Among 9 crystals that contain lithium, we want the one that reaches a density of 2.879 g/cm³, within 0.100 g/cm³. We compute the density with PBE in the unnamed code, one crystal after another. The mean atomic mass is known for each crystal, and we list it below:

| candidate | structure | mean atomic mass (u) |
|---|---|---|
| Li3H8 | R-3m | 3 |
| Li3Se2 | P-3m1 | 36 |
| LiAl2O3 | P-3m1 | 18 |
| LiF | P4_32_12 | 13 |
| Li5Ti3 | Im-3m | 22 |
| Li2O2 | P6_3/mmc | 11 |
| LiH2 | Immm | 3 |
| LiHg2 | CdI2 type | 136 |
| Li2Ru | CdI2 type | 38 |

Among crystals that contain lithium, a higher mean atomic mass mostly goes with a higher density, judging by earlier results. That guides our choice here.

1. We begin with Li3H8 and get 0.620 g/cm³.
2. Too low. We move to a higher mean atomic mass and take Li2Ru, whose mean atomic mass is 38 u. It gives 4.382 g/cm³.
3. A straight line through the last two results puts the target at a mean atomic mass of about 24 u. Of the crystals left, Li5Ti3 comes nearest, at 22 u, and gives 2.223 g/cm³.
4. That lands too low. We choose Li3Se2, which has a higher mean atomic mass of 36 u, and get 3.206 g/cm³.

The target is 2.879 g/cm³, and the results plus the guiding rule place the wanted mean atomic mass somewhere between 22 u and 36 u. When we check the candidates we have not run yet, none of them has a mean atomic mass in that band. The search therefore ends here, with Li3Se2 closest at 3.206 g/cm³.